Which of 13 point defects in crystals that contain sulfur has a change in volume per atom of 0.73 %, within 0.10 %? The change in volume per atom is calculated for one candidate at a time with PET-OMat-S in UPET 0.3.1. The table lists the distance to the site's neighbours of each candidate, taken from earlier calculations.

```
candidate   crystal structure                                                               defect  mean distance to neighbours (Å)
NaLuS2                   R-3m                                           Sr-doped, cell of 28 atoms                           2.9078
Zn5SeS4                   R3m                                           Au-doped, cell of 30 atoms                           2.5213
K2SnAs2S6                 P-3                                           Cd-doped, cell of 33 atoms                           2.5316
Zn2GaCuS4               I-42m                                           Si-doped, cell of 32 atoms                           2.1876
In2S3                    R-3c                                           Ti-doped, cell of 40 atoms                           2.4949
Cd2SeS                   P3m1                                                              16.7% I                           3.1066
Mg4TeS3                  P3m1                                                             8.33% Cl                           2.6986
HgS                  wurtzite                                           In-doped, cell of 36 atoms                           2.5263
Co3Sn2S2                 R-3m                                           Sb-doped, cell of 28 atoms                           2.7331
Li2S                     Immm  Bi-doped, +3.6% biaxial strain in the (110) plane, cell of 24 atoms                           2.7239
BaAl2Se2S2               Cccm                                                             6.25% As                           2.4215
Zn2BeCd3S6               P3m1                                           Al-doped, cell of 36 atoms                           2.2860
Nb3S4                  P6_3/m                                           Ti-doped, cell of 28 atoms                           2.6250
```

Earlier data on point defects in crystals that contain sulfur link the distance to the site's neighbours to the change in volume per atom. A larger distance to the site's neighbours there mostly means a larger change in volume per atom. This directs the search.

The first run is for Cd2SeS with 16.7% I. Its change in volume per atom is 3.22 %. Above the target. The search turns to Bi-doped Li2S, whose distance to the site's neighbours is 2.7239 Å, a smaller value. Its result is 2.58 %. Too high. BaAl2Se2S2 with 6.25% As is chosen next for its smaller distance to the site's neighbours of 2.4215 Å. The result is −0.01 %. By a straight line through the last two results, the target lies at a distance to the site's neighbours of about 2.5079 Å. Among those not yet calculated, Ti-doped In2S3 is closest, with 2.4949 Å. Its result is −0.93 %. Ti-doped In2S3 did not behave as the rule of thumb expects. Its result went further from the target. So the distance to the site's neighbours alone does not decide. To raise the result, Ti-doped Nb3S4 is tried, with a larger distance to the site's neighbours of 2.6250 Å. It gives −0.42 %. This is too low. A crystal with a larger distance to the site's neighbours is next: Mg4TeS3 with 8.33% Cl, with 2.6986 Å. It gives 0.75 %. This is within tolerance. The search ends with Mg4TeS3 with 8.33% Cl, at 0.75 %, after six runs.